### Finding the right strain along [001] under uniaxial stress for a chosen transverse strain in ReWMo2S8 (Pmm2)

The goal is a transverse strain of 0.27 % for ReWMo2S8 (Pmm2), give or take 0.03 %. The question is what strain along [001] under uniaxial stress gets there. We use PBE+D3(BJ) calculations in VASP to find out. Runs were possible at a fixed set of settings only. These were -1.5, -0.75, +0.75 and +1.5 %.

A first calculation at +0.75 % gives -0.13 %.

The search tries -1.5 % next and gets 0.27 %. The reason for this choice is simple. The value was too low, and a crystal that is stretched in one direction usually shrinks across it. This is close enough to the target of 0.27 %. The search stops after two runs.